# Finding the strain along a shortest lattice vector under uniaxial stress at which GeS (single layer) reaches a given mean nearest-neighbour distance

We want to find the strain along a shortest lattice vector under uniaxial stress that brings the mean nearest-neighbour distance of GeS (single layer) to 2.4214 Å, with a tolerance of 0.0006 Å, using PBE calculations in GPAW 26.7.0. Only the settings -1.5, -0.75, 0, +0.75 and +1.5 % are open to calculation, so the search proceeds over this list alone.

At 0 %, the starting point, the result is 2.4232 Å.

We are above the target and do not yet know the direction to move in, so we calculate at -1.5 % as well and get 2.4297 Å.

From a linear estimate through the last two runs, the target should lie near +0.42 %. The closest setting on offer is +0.75 %, which gives 2.4200 Å.

The target of 2.4214 Å falls between the results for 0 % and +0.75 %, two neighbouring settings, and neither of these results lies within the tolerance. The nearer is +0.75 %, at 2.4200 Å. If the result changed linearly between the two settings, the target would be reached at about +0.42 %.